# Si5Ge5Sn2C2 (R3m): finding the strain along [0001] under uniaxial stress that gives a chosen volume per atom

We seek the strain along [0001] under uniaxial stress at which the volume per atom of Si5Ge5Sn2C2 (R3m) comes to 20.674 Å³, within 0.030 Å³. Each run is a calculation with PBE in Quantum ESPRESSO 7.5. Only the settings -2, -1, 0, +1 and +2 % can be computed.

We begin at 0 %. The result is 20.407 Å³. The current value is too low. Since stretching a crystal usually gives it more volume, the setting should move accordingly. The next run uses +1 %. Its value is 20.532 Å³.

The last two runs define a straight line. It meets the target at roughly +2.1 %, so the next run is at +2 %. The value is 20.666 Å³. This lies within the tolerance. The search ends here.